Question: at which pressure does the density of Rb2O (antifluorite) reach 4.319 g/cm³, within 0.010 g/cm³? Calculations with SCAN in VASP are used to find out. We can set up runs at 0, 0.5, 1, 1.5 and 2 GPa and at no other setting.

The first setting tried is 0 GPa, which gives 4.065 g/cm³.

Pressure raises the density. With the value too low, that points to 1 GPa as the next setting. Result: 4.198 g/cm³.

Straight-line estimate: 1.91 GPa. The run at 2 GPa, nearest to it, yields 4.317 g/cm³.

That is within the tolerance of the target, so the search stops here.